For GaAlP2 (P3m1), the aim is to find the biaxial strain in the (0001) plane at which the density becomes 3.15 g/cm³, within 0.01 g/cm³. This was done with PBEsol, using VASP 6.6.1. I should say that runs are possible at -2, -1, 0, +1 and +2 % and at nothing in between.

The first run, at 0 %, gave 3.25 g/cm³. The value so far is too high. Since stretching a crystal usually lowers its density, the next setting belongs on the side that corrects this, so I tried +1 %, which gives 3.20 g/cm³.

Going by a straight line through the last two points, the target should be reached near +2.0 %. The nearest available setting, +2 %, gave 3.15 g/cm³. With 3.15 g/cm³ at +2 %, the target is met. In all, this took three runs.